At which biaxial strain in the (0001) plane does the volume per atom of WSe2 (P6_3/mmc) reach 20.07 Å³, within 0.04 Å³? This is answered by calculations with PET-MAD-S 1.6+D3(BJ) in UPET 0.3.1. Calculations are available only at the following settings: -2.25, -1.5, -0.75 and 0 %.

Starting at -0.75 %, the result is 20.56 Å³. The present result is too high, and stretching a crystal usually gives it more volume. This points to -1.5 % as the next setting. There the value comes out at 20.32 Å³.

A linear estimate from the last two points puts the target near -2.28 %, so the run is made at -2.25 %, the closest setting available, and gives 20.10 Å³. The deviation from the target is now within the tolerance. The search therefore ends after three runs.

The table below lists all runs described above, in the order in which they were carried out.

| strain (%) | volume per atom (Å³) |
|---|---|
| -0.75 | 20.56 |
| -1.5 | 20.32 |
| -2.25 | 20.10 |